Runs with revPBE in SIESTA 5.4.2 are used to find the pressure at which NbO2 (rutile) reaches a volume per atom of 11.80 Å³. A deviation of up to 0.02 Å³ is accepted. Calculations are available only at 0, 2, 4, 6 and 8 GPa.

The search starts at 0 GPa. The result is 12.14 Å³.

A result that is too high calls for a change of setting. The change is chosen because pressure lowers the volume per atom. 4 GPa is taken next. It yields 11.93 Å³.

The last two runs define a straight line. It meets the target at about 6.5 GPa. The next run is at 6 GPa, the nearest available setting, and gives 11.84 Å³.

The direction is right, the step too short. The next setting is 8 GPa. It yields 11.74 Å³.

Between 6 GPa and 8 GPa there is no further setting. Their results enclose the target of 11.80 Å³. Neither lies within the tolerance. 6 GPa is closest, with 11.84 Å³. The target would be reached at about 6.8 GPa on a straight line.